For InGaZnO4 (R3m), the biaxial strain in the (11-20) plane is varied until the band gap lies within 0.020 eV of 3.052 eV. The band gap at each setting is calculated with HSE06 in VASP. Before the property calculations, each structure was relaxed with r2SCAN. Runs are available only at -3, -1.5, 0, +1.5 and +3 %.

A first calculation at +1.5 % yields 2.804 eV.

The result is below the target. To learn the direction, a run at -1.5 % follows, which gives 3.013 eV.

Moving on in the same direction to -3 % gives 3.057 eV.

This meets the target of 3.052 eV within the allowed deviation. No further runs are needed.

Interpolation gives about -2.83 % as the setting for exactly 3.052 eV.